Screening crystals that contain boron for a target effective electron mass

Which of 10 crystals that contain boron has an effective electron mass of 0.26 mₑ within 0.03 mₑ? The effective electron mass is calculated with PBEsol in VASP, one candidate at a time. The band gap of each candidate, known from earlier calculations, is listed below.

| candidate | band gap (eV) |
|---|---|
| Al3GaB2N6 (P1) | 4.415 |
| B3AsN2 (I-4m2) | 0.584 |
| YScB4N6 (Cm) | 1.981 |
| B5Sb4As (R3m) | 0.607 |
| B2AsPO8 (I-4) | 4.809 |
| YGa2BN4 (Cm) | 1.120 |
| NaLiB2H8 (Amm2) | 6.352 |
| AlGa3InBP6 (P1) | 1.081 |
| Sc2In3B3N8 (Pm) | 0.913 |
| Al3BAs2P2 (P3m1) | 0.584 |

Since earlier results for crystals that contain boron show that a larger band gap mostly goes with a larger effective electron mass, the choice follows this trend.

The search begins with Al3GaB2N6, with an effective electron mass of 0.42 mₑ.

The value exceeds the target, so YScB4N6, with a smaller band gap of 1.981 eV, comes next and gives 1.37 mₑ.

The result for YScB4N6 runs against the rule of thumb and lies further from the target, so more than the band gap matters. We continue. Since the result is too high, we turn to a smaller band gap and take B3AsN2 (0.584 eV). It gives 0.27 mₑ.

This result is within tolerance of the target, so this is the crystal sought.